Selecting from crystals that contain rubidium a crystal with a chosen effective electron mass

Here the search runs over 8 crystals that contain rubidium. The aim is an effective electron mass of 0.57 mₑ, within 0.05 mₑ, and each candidate is calculated separately with WC in GPAW 26.7.0. A word on the structures: they were relaxed with r2SCAN before the calculations reported here. The following table gives, for each candidate, the band gap obtained in earlier calculations.

| candidate | structure | band gap (eV) |
|---|---|---|
| CsRb3Na2O6 | Pmm2 | 0.9 |
| RbNaH2 | P4/mmm | 2.0 |
| RbLiH2 | P4/mmm | 1.8 |
| CsRb6Na5O12 | Pmm2 | 1.4 |
| Cs5Rb6NaO12 | Pmm2 | 1.4 |
| CsRbH2 | P4/mmm | 2.0 |
| RbNaO2 | Pmmn | 1.8 |
| RbKH2 | P4/mmm | 2.7 |

Earlier results for crystals that contain rubidium show that those with a larger band gap mostly have a smaller effective electron mass. This guides the choice of the next candidate.

The search starts with CsRb6Na5O12. Its effective electron mass is 2.45 mₑ.

Since the value is too high, the next candidate is RbKH2, with a larger band gap of 2.7 eV. Its result is 0.51 mₑ.

Too low. Following the rule of thumb, we choose RbNaH2, whose band gap of 2.0 eV is smaller, and find 0.48 mₑ.

With RbNaH2 the value moved the wrong way. The band gap guides the search, but it does not decide everything, and we carry on. To bring the value up, we move to a smaller band gap and take RbLiH2, at 1.8 eV. The calculation gives 0.58 mₑ.

Its result lies within the tolerance of the target, so this is the crystal sought, found after four runs.